This example searches among 11 films with (100) faces. The goal is an ionisation energy of 6.37 eV, within 0.10 eV. Each run calculates one candidate with optB88-vdW in CP2K. The structures used here come from an earlier relaxation with PBEsol. Earlier calculations give the band gap of each candidate. They are listed below.

<table>
<tr><th>candidate</th><th>crystal structure</th><th>film</th><th>band gap (eV)</th></tr>
<tr><td>Sr2ZnAsP(100)</td><td>Cmc2_1</td><td>6.3 Å</td><td>0.21</td></tr>
<tr><td>Hf3S2O4(100)</td><td>–</td><td>8 Å, S at the surface</td><td>1.61</td></tr>
<tr><td>CsScF4(100)</td><td>I-4m2</td><td>12.2 Å</td><td>5.38</td></tr>
<tr><td>Hf3Se2O4(100)</td><td>–</td><td>8 Å, Se at the surface</td><td>0.86</td></tr>
<tr><td>ZrTiO4(100)</td><td>Pmn2_1</td><td>7.8 Å</td><td>3.88</td></tr>
<tr><td>Ga3SbAs2(100)</td><td>Imm2</td><td>8.2 Å</td><td>0.87</td></tr>
<tr><td>Li2SnO3(100)</td><td>Cmc2_1</td><td>5.0 Å</td><td>2.68</td></tr>
<tr><td>Al2InP3(100)</td><td>I-4m2</td><td>5.9 Å</td><td>0.52</td></tr>
<tr><td>HfO2(100)</td><td>–</td><td>7 Å, O at the surface</td><td>3.74</td></tr>
<tr><td>ZnCd4Se3S2(100)</td><td>Imm2</td><td>6.2 Å</td><td>1.71</td></tr>
<tr><td>Zn5TeSe2S2(100)</td><td>Imm2</td><td>8.0 Å</td><td>1.47</td></tr>
</table>

Earlier results for films with (100) faces show that those with a larger band gap mostly have a higher ionisation energy. We use this to choose the next candidate. The search begins with CsScF4(100), which gives 8.00 eV. The result lies above the target. So we turn to Li2SnO3(100), which has a smaller band gap of 2.68 eV. Its value is 6.42 eV. This crystal meets the target of 6.37 eV. We stop after two runs.